Search over biaxial strain in the (001) plane for a target density in ZrTiO4 (Cm)

Calculations with PBEsol in VASP 6.6.1 were run to find the biaxial strain in the (001) plane that brings the density of ZrTiO4 (Cm) to 4.123 g/cm³, within 0.007 g/cm³. At present, runs can be set up at 0, +1, +2 and +3 % only.

Starting at 0 %, the calculation yields 4.260 g/cm³. It is known that stretching a crystal usually lowers its density. As the current value is too high, the next setting is +2 %, and it gives 4.164 g/cm³. The last two runs, joined by a straight line, point to about +2.9 %. Taking the nearest setting, +3 %, gives 4.121 g/cm³. With this, the search is complete after three runs.